# Finding the volume per atom that gives Te (fcc) a target pressure

We look for the volume per atom at which Te (fcc) has a pressure of −2.4 GPa, within 0.3 GPa, and run BLYP calculations in the unnamed code to find it. A run is possible at 28.178, 30.74, 32.02, 34.582 and 35.863 Å³, and at no setting in between or beyond.

The first run, at 35.863 Å³, gives −3.1 GPa. Because the value is too low and a smaller volume means a higher pressure, the search chooses 34.582 Å³ next. That run returns −2.3 GPa. That matches the target of −2.4 GPa within the tolerance, and the search ends after two runs.